Finding the biaxial strain in the (001) plane that gives SnPbO2 (P4/nmm) a set maximum zone-centre phonon frequency without LO shift

Goal: a maximum zone-centre phonon frequency without LO shift of 470 cm⁻¹ ± 1 cm⁻¹ for SnPbO2 (P4/nmm), by varying the biaxial strain in the (001) plane. Calculations: PBE+D3(BJ), SIESTA 5.4.2. Only the settings -1.6, -0.8, 0, +0.8 and +1.6 % are available for runs.

The run at 0 % comes out at 474 cm⁻¹. Too high, so a probe at -1.6 % follows and gives 489 cm⁻¹.

A linear estimate puts the target at about +0.43 %, so +0.8 % is next and gives 467 cm⁻¹. Between neighbouring settings 0 % and +0.8 % the result passes 470 cm⁻¹ without coming within the tolerance. Best: +0.8 %, 467 cm⁻¹. Interpolated estimate: about +0.46 %.